# A target minimum direct gap among films with (010) faces

Calculations with PBEsol in VASP are made, candidate by candidate, to find which of 14 films with (010) faces reaches a minimum direct gap of 1.45 eV within 0.10 eV. The table below lists the mean nearest-neighbour distance of each candidate, taken from earlier calculations.

\begin{tabular}{lrrr}
\hline
candidate & crystal structure & film & mean nearest-neighbour distance (Å) \\
\hline
NaMoO3F(010) & P2\_1/m & 7.4 Å & 1.903 \\
Al2GaAs3(010) & Imm2 & 18.1 Å & 2.449 \\
Ga5Sb4As(010) & Cm & 4.3 Å & 2.532 \\
Cs2RbKS6(010) & Cm & 7.6 Å & 2.537 \\
Al6Sb3AsP2(010) & Cm & 12.4 Å & 2.449 \\
NbAlO4(010) & P2\_12\_12 & 9.9 Å & 1.861 \\
KCSN(010) & Pbcm & 6.6 Å & 1.685 \\
Al2GaIn3As3P3(010) & Cm & 6.1 Å & 2.415 \\
ZrHfO4(010) & Pc & 15.1 Å & 2.058 \\
Si2N2O(010) & Cmc2\_1 & 11.0 Å & 1.655 \\
In2SbAs(010) & Cm & 6.7 Å & 2.681 \\
Bi3SbTe3S3(010) & Cm & 4.2 Å & 2.602 \\
Na2CdSnSe4(010) & C2/m & 4.0 Å & 2.648 \\
Ge2N2O(010) & Cc & 5.4 Å & 1.838 \\
\hline
\end{tabular}

A trend is known from earlier results for films with (010) faces: a larger mean nearest-neighbour distance mostly goes with a smaller minimum direct gap. It is applied here to guide the choice.

1. The search starts with ZrHfO4(010), which gives 3.56 eV.
2. A larger mean nearest-neighbour distance is sought because the last value is too high. The candidate In2SbAs(010) (2.681 Å) is taken and gives 0.53 eV.
3. A straight-line estimate through the last two results gives a mean nearest-neighbour distance of about 2.492 Å. The nearest remaining candidate, Ga5Sb4As(010) at 2.532 Å, yields 1.30 eV.
4. As the last value lies below the target, Al2GaAs3(010), with a smaller mean nearest-neighbour distance of 2.449 Å, follows. It yields 1.45 eV.

The crystal sought is thereby found, and no further candidates are examined.